The question here is which of the 9 crystals of three elements comes to an elastic constant C11 of 87.88 GPa, to within 20.00 GPa. Calculations are done one candidate at a time, with RPBE in VASP 6.6.1. Earlier calculations give the following values of mean nearest-neighbour distance for the candidates:

| candidate | structure | mean nearest-neighbour distance (Å) |
|---|---|---|
| Al3As2P | I-4m2 | 2.46 |
| Sc2SO2 | I4/mmm | 2.29 |
| NaLaO2 | I4_1/amd | 2.47 |
| Sc2TeO2 | I4/mmm | 2.37 |
| Ga3BAs4 | P-43m | 2.31 |
| Ga3AlAs4 | P-43m | 2.51 |
| Zn2TeSe | P3m1 | 2.57 |
| Ti4C3N | Pm-3m | 2.17 |
| Nb4C3N | Pm-3m | 2.26 |

For crystals of three elements, earlier results link a larger mean nearest-neighbour distance to a lower elastic constant C11 in most cases, so candidates were chosen with this in mind. First candidate: Al3As2P, 132.49 GPa. The value is above the target, so NaLaO2 is chosen for its larger mean nearest-neighbour distance of 2.47 Å. Its result is 135.34 GPa. Contrary to the rule of thumb, NaLaO2 ended up further from the target. Evidently mean nearest-neighbour distance is not all that counts. The search goes on. To bring the value down, a candidate with a larger mean nearest-neighbour distance is needed. Ga3AlAs4, whose mean nearest-neighbour distance is 2.51 Å, gives 95.13 GPa. This crystal meets the target within the tolerance, and the search finished after three runs.